This section describes a search for the biaxial strain in the (0001) plane that brings the in-plane stress of Pb6SeS5 (P-3m1) to 0.7 GPa, with a tolerance of 0.2 GPa. All runs use PET-OMat-S in UPET 0.3.1. Runs are restricted to the settings -2.4, -1.2, +1.2 and +2.4 %.

The search is started at −2.4 %, where −1.6 GPa is found. The next setting is −1.2 %, since the value so far is too low and more stretching needs more tensile stress. The run with −1.2 % returns −0.8 GPa.

A straight line through the last two runs reaches the target at about +1.0 %. The nearest available setting, +1.2 %, is used next and gives 0.8 GPa. The target is thereby met within the tolerance, so no further runs are made.